# Crystals that contain iron: selection by mean nearest-neighbour distance

Which of 13 crystals that contain iron has a mean nearest-neighbour distance of 2.0559 Å, within 0.0200 Å? To answer this, the mean nearest-neighbour distance is computed with PBE, using VASP 6.6.1, for one candidate at a time.

The table lists each candidate together with its mean atomic mass, which is already known.

```
candidate             mean atomic mass (u)
Cr3Fe3Bi2 (P-6m2)                    92.69
MnFeNi4Pd2 (P-4m2)                   69.80
AlGaFe2F10 (C2/m)                    28.46
Fe3Ir3AsP2 (Pm)                      97.90
FeCoB (Cm)                           41.86
MnFeNi2 (P4/mmm)                     57.04
Sc3ZrHf2FeTe2 (Amm2)                 99.35
Fe2Co3Ni3 (P-4m2)                    58.07
LiFeSnO4 (I-4m2)                     35.07
FeRu (Cmmm)                          78.46
CrGa2Fe (P4/mmm)                     61.82
Fe3Se2S (P6_3/mmc)                   59.59
FePtSe2 (P-3m1)                     102.22
```

The choice is guided by earlier results for crystals that contain iron, in which a higher mean atomic mass was mostly accompanied by a larger mean nearest-neighbour distance. The search begins with FeRu, and the calculation gives 2.5520 Å. This is too high, so the next candidate should have a lower mean atomic mass: AlGaFe2F10, with 28.46 u. It gives 1.8676 Å. From the last two results, a linear estimate puts the target at a mean atomic mass of about 42.22 u. The best match among the remaining candidates is FeCoB, with 41.86 u. It gives 2.1134 Å. Drawing a straight line through the two most recent results points to a mean atomic mass near 38.73 u. Among the crystals left, LiFeSnO4, at 35.07 u, is nearest, and its result is 2.0464 Å. This is close enough to the target of 2.0559 Å, and the search among the crystals ends here.